# Cd2TeSe (P3m1): volume per atom controlled by biaxial strain in the (0001) plane

Which biaxial strain in the (0001) plane gives Cd2TeSe (P3m1) a volume per atom of 32.63 Å³, to within 0.08 Å³? PET-MAD-S 1.6 runs in UPET settle this. Only the settings -1.5, 0, +1.5 and +3 % are available for runs.

Starting at 0 %, the result is 32.04 Å³. So far the value is too low, and stretching a crystal usually gives it more volume. Hence the next run uses +1.5 %. Result: 32.60 Å³. The result is close enough to 32.63 Å³, and the search is complete after two runs.